At what share of Pb replaced by Cd does the density of CsPbF3 (cubic perovskite) reach 5.76 g/cm³, within 0.03 g/cm³? Calculations with PET-MAD-S 1.6+D3(BJ) in UPET answer this question. Calculations can be run only at the settings 0, 33.3, 66.7 and 100 %.

We begin at 33.3 %. The result is 5.90 g/cm³. The first result is too high. A second run at 100 % is needed to see the trend, and it gives 5.67 g/cm³.

By a linear estimate, the target lies at about 74 %. The closest setting we can use is 66.7 %, which gives 5.82 g/cm³. The search ends without a setting that meets the tolerance. The target of 5.76 g/cm³ is bracketed by the results for 66.7 % and 100 %, which are neighbours. Of these, 66.7 % comes closest, with 5.82 g/cm³. Between the two results, a straight line meets the target near 80 %.